The goal is the thickness of a hydrogen-capped film with (11-20) faces at which SiC (wurtzite) has a minimum direct gap of 2.67 eV, to within 0.04 eV. Each run uses PBEsol in GPAW. Only 4.6, 6.2, 7.7 and 9.2 Å are open to calculation.

Start at 6.2 Å. This gives 3.26 eV. That is too high. One run does not show which way to go, so we try 9.2 Å. This gives 2.68 eV. This meets the target, 2.67 eV, within the tolerance. The search took two runs.